Finding the biaxial strain in the (001) plane at which ZrHfTiRuN4 (P2/m) has the required volume per atom

Calculations with r2SCAN in VASP serve to determine the biaxial strain in the (001) plane at which ZrHfTiRuN4 (P2/m) reaches a volume per atom of 10.91 Å³, within 0.02 Å³. Calculations can be carried out only at the following settings: 0, +1.5, +3 and +4.5 %.

At 0 %, the first run gives 10.76 Å³.

It is known that stretching a crystal usually gives it more volume. With the current value too low, the search moves to +1.5 %, and the run returns 10.92 Å³. That result lies within the tolerance, so the search stops here after two runs.